We look for the strain along [0001] under uniaxial stress that gives Ti2SnC (P6_3/mmc) a uniaxial stress of 4.45 GPa, within 0.50 GPa. Each run is an LDA calculation in VASP. Pick the setting from this list: -2, -1, +1 and +2 %. Other values cannot be run.

Run 1 is at -2 %. We get -5.31 GPa.

With +1 % we get 2.45 GPa. We chose this setting because the last value was too low and more stretching needs more tensile stress.

A linear estimate from the last two runs gives about +1.8 %. The nearest setting available is +2 %. There we get 4.73 GPa.

This lies within the tolerance. The search took three runs.

The next table shows every run described above, in order.

| strain (%) | uniaxial stress (GPa) |
|---|---|
| -2 | -5.31 |
| 1 | 2.45 |
| 2 | 4.73 |